### Target Fermi velocity among crystals of space group Immm

The search covers 11 crystals of space group Immm. Fermi velocity is calculated successively with PBE in GPAW until a value within 0.4 ×10⁵ m/s of 11.4 ×10⁵ m/s is found.

Earlier calculations give the following mean nearest-neighbour distance for each candidate.

\begin{tabular}{lr}
\hline
candidate & mean nearest-neighbour distance (Å) \\
\hline
ZrNiGe2 & 2.47 \\
InNi2Sb & 2.70 \\
InSb & 3.05 \\
ZrWGe2 & 2.65 \\
GaSb & 2.88 \\
AlRu3 & 2.53 \\
AgRu3 & 2.58 \\
TiSi2 & 2.65 \\
TiGe2 & 2.76 \\
AlCo3 & 2.46 \\
ZrTaGe2 & 2.69 \\
\hline
\end{tabular}

Trend used for selection, valid for crystals of space group Immm: a larger mean nearest-neighbour distance usually goes with a higher Fermi velocity, according to earlier results.

Candidate 1: AlCo3, result 2.8 ×10⁵ m/s.

Below target. A candidate with a larger mean nearest-neighbour distance is taken: InSb, mean nearest-neighbour distance = 3.05 Å, giving 11.7 ×10⁵ m/s.

The crystal sought has been found, after two runs.